### Searching crystals of the Cu3Au type that contain platinum for a target elastic constant C12

Which of these 13 crystals of the Cu3Au type that contain platinum has an elastic constant C12 of 173.8 GPa, give or take 2.0 GPa? We go through them one by one, computing the elastic constant C12 with PBEsol in GPAW 26.7.0. Here is the formation energy for each candidate, taken from earlier calculations:

```
candidate  formation energy (eV/atom)
CdPt3                         −0.1844
FePt3                         −0.1746
TiPt3                         −0.8698
AuPt3                          0.0658
InPt3                         −0.3797
ZnPt3                         −0.3172
CuPt3                         −0.1054
Pt3Sn                         −0.4109
YPt3                          −0.9926
GaPt3                         −0.4662
AgPt3                          0.0265
Ni3Pt                         −0.0575
ScPt3                         −1.0561
```

Among earlier results for crystals of the Cu3Au type that contain platinum, those with a higher formation energy mostly have a higher elastic constant C12, so that is what guides the choice here.

1. First up is FePt3, which gives 209.4 GPa.
2. We're above the target, so we pick TiPt3, whose formation energy of −0.8698 eV/atom is lower. That gives 206.1 GPa.
3. The value lies above the target. A crystal with a lower formation energy should help, so ScPt3 (−1.0561 eV/atom) is next, giving 173.6 GPa.

So the search stops here, since this crystal is the one we were after, found after three runs.